The aim is to find the pressure that gives ScNbO4 (P-4m2) a density of 5.248 g/cm³, within 0.010 g/cm³. This is worked out with a series of calculations using PBE in GPAW. Only 0, 2, 4 and 8 GPa are available as settings for the runs.

A first calculation at 0 GPa yields 5.187 g/cm³. With the current value too low, we can use a simple physical fact. Pressure raises the density. Following this, the search moves to 2 GPa and obtains 5.250 g/cm³. That is close enough, and the search ends.